Task: among 14 crystals that contain carbon, find one whose density is 1.675 g/cm³, within 0.200 g/cm³. The density comes from r2SCAN+rVV10 calculations in VASP, done one at a time. The candidates and their known mean atomic masses are as follows.

```
candidate,mean atomic mass (u)
GePbC (P-3m1),97
VGaC2 (R3m),36
ZrC (rock salt),52
SiC (Imm2),20
CO2 (rutile),15
NbSi2C3 (P3m1),31
Ta4GeC3 (P-43m),104
SiC2N4 (Pn-3m),15
H2C4SN (P2_1/c),12
HfSiC2 (P-4m2),58
CuH4C5SN3 (P2_1),14
ZrTiC2 (R-3m),41
GeSnC (P-3m1),68
Si3C (P-4m2),24
```

For crystals that contain carbon, earlier results show that the density is mostly higher where the mean atomic mass is higher. This helps in choosing which candidate to try.

The search starts with ZrC, which gives 6.581 g/cm³. That is too high, so the next candidate has a lower mean atomic mass: H2C4SN, with 12 u. It gives 1.774 g/cm³. The result meets the target value 1.675 g/cm³. This crystal is the one sought, found after two runs.